### The lattice parameter b of BaNiTeS (Pmm2) as a function of pressure

The aim here is to find the pressure at which the lattice parameter b of BaNiTeS (Pmm2) reaches 4.61 Å, within 0.01 Å. The calculations use PBEsol in VASP. The settings available for the runs were 0, 1, 2 and 4 GPa, and no others.

The search begins at 0 GPa, with a result of 4.68 Å.

The value so far is too high. Since pressure usually shortens the lattice parameters, the next setting should lie on the side that corrects this, so we try 1 GPa, which gives 4.67 Å.

The direction was right, the step too small. At 2 GPa, further on, the result is 4.65 Å.

A linear estimate from the last two runs puts the target near 4.0 GPa, so we run at 4 GPa, the closest setting available, and get 4.62 Å.

That is close enough to the target of 4.61 Å, and the search stops after four runs.